The aim here is to find the thickness of a film with (001) faces at which the density of states near the Fermi level of HfSi (Pnma) reaches 0.779 states/eV per atom, within 0.010 states/eV per atom. This is done with calculations using PW91 in VASP. A separate method, PBEsol, was used to relax the crystal structures before these calculations were made. No settings other than 7.8, 10.4, 13 and 15.6 Å can be used in the calculations.

The search starts at 13 Å, where the result is 0.610 states/eV per atom.

Because the result is too low and the direction is not yet known, a second run is made at 7.8 Å. This gives 0.783 states/eV per atom. This result is close enough to the target of 0.779 states/eV per atom, and the search stops after two runs.